Looking through crystals of the CdI2 type for a set value of mean nearest-neighbour distance

Which of these 8 crystals of the CdI2 type reaches a mean nearest-neighbour distance of 2.537 Å, within 0.009 Å? We find out by running r2SCAN in the unnamed code on one candidate after another.

For each candidate we already know the mean atomic mass, shown in the table below.

\begin{tabular}{lr}
\hline
candidate & mean atomic mass (u) \\
\hline
SiTe2 & 94.43 \\
LiCu2 & 44.68 \\
Cu2Au & 108.02 \\
PtRu2 & 132.41 \\
Al2Co & 37.63 \\
Al2Pt & 83.01 \\
BaSn2 & 124.92 \\
TaW2 & 182.88 \\
\hline
\end{tabular}

Earlier results for crystals of the CdI2 type show that those with a higher mean atomic mass mostly have a larger mean nearest-neighbour distance. We use this to guide the choice.

1. Starting with PtRu2, we get 2.615 Å.
2. Since the result is above the target, we pick Cu2Au, with a lower mean atomic mass of 108.02 u. Result: 2.557 Å.
3. Drawing a straight line through the two latest results, we expect the target near a mean atomic mass of 99.61 u. We take SiTe2 (94.43 u) and get 2.718 Å.
4. SiTe2 does not follow the rule of thumb, as its result lies further from the target. So the mean atomic mass alone does not settle it, and we continue. Since the result is above the target, we pick LiCu2, with a lower mean atomic mass of 44.68 u. Result: 2.535 Å.

This crystal meets the target, and we stop after four runs.